In this example, runs with r2SCAN in VASP 6.6.1 are made at different settings of pressure until the lattice parameter b of PtSi4 (Ccce) lies within 0.006 Å of 9.808 Å. The setting can take only the values 0, 2.5, 5 and 7.5 GPa, and each run uses one of these.

We begin at 0 GPa, which yields 9.916 Å. Result so far: too high. Physical basis for the next step: pressure usually shortens the lattice parameters. Next setting: 2.5 GPa, giving 9.876 Å. A linear estimate gives about 6.7 GPa. The next run uses the nearest available setting, 7.5 GPa, and yields 9.804 Å. This meets the target of 9.808 Å within the tolerance. The search is complete.

The following table gives the runs in the sequence in which they were carried out.

| pressure (GPa) | b (Å) |
|---|---|
| 0 | 9.916 |
| 2.5 | 9.876 |
| 7.5 | 9.804 |